We go through 13 bismuth-doped crystals one at a time, computing the change in volume per atom with PET-OMat-S in UPET, until one lands within 0.10 % of 0.73 %.

For each candidate, the distance to the site's neighbours is already known from earlier calculations. The table collects these values.

\begin{tabular}{lrrr}
\hline
candidate & crystal structure & defect & mean distance to neighbours (Å) \\
\hline
SiGe & P2/m & Bi-doped, cell of 24 atoms & 2.68 \\
Ti5Sn3 & P6\_3/mcm & Bi-doped, cell of 32 atoms & 2.98 \\
GeS & R3m & Bi-doped, −3\% biaxial strain in the (0001) plane, cell of 32 atoms & 2.75 \\
Be4Se3S & P-43m & Bi-doped, cell of 32 atoms & 2.44 \\
Hf2SiSnO8 & Pmmm & Bi-doped, cell of 36 atoms & 2.26 \\
HfTaCN & Cm & Bi-doped, cell of 24 atoms & 2.44 \\
TiSiC2 & R3m & Bi-doped, cell of 28 atoms & 2.25 \\
Zn2BeCd3S6 & P3m1 & Bi-doped, cell of 36 atoms & 2.71 \\
Si3SnC4 & P3m1 & Bi-doped, cell of 32 atoms & 2.19 \\
HfO2 & P2\_1/c & Bi-doped, cell of 24 atoms & 2.29 \\
MgCd2Hg2Te5 & I-4m2 & Bi-doped, cell of 30 atoms & 2.86 \\
MgSnSb2 & R3m & Bi-doped, cell of 28 atoms & 3.05 \\
Co3Sn2S2 & R-3m & Bi-doped, cell of 28 atoms & 2.80 \\
\hline
\end{tabular}

Among bismuth-doped crystals, a larger distance to the site's neighbours mostly goes with a smaller change in volume per atom, according to earlier results. The search uses this to pick candidates.

We start with Bi-doped Ti5Sn3 and get 0.53 %.

Below target, so a smaller distance to the site's neighbours is next: Bi-doped MgCd2Hg2Te5 (2.86 Å) gives 0.70 %.

That settles it. This crystal is the one sought, found after two runs.